## Finding the strain along [110] under uniaxial stress that gives K3Bi (Fm-3m) a target volume per atom

For K3Bi (Fm-3m), find the strain along [110] under uniaxial stress that gives a volume per atom of 39.62 Å³, to within 0.03 Å³. You compute each setting with r2SCAN in GPAW. Only the settings -1, 0, +1 and +2 % are available for runs.

You start at 0 % and obtain 39.27 Å³. So far the result is too low. We know that stretching a crystal usually gives it more volume. This tells us which side to search, and the next run uses +1 %, which gives 39.45 Å³. A straight line through the last two runs reaches the target at about +1.9 %. The nearest available setting is +2 %, which gives 39.63 Å³. That meets the target within the tolerance. The search ends here, after three runs.

The following table gathers the runs described above, in the order in which they ran.

| strain (%) | volume per atom (Å³) |
|---|---|
| 0 | 39.27 |
| 1 | 39.45 |
| 2 | 39.63 |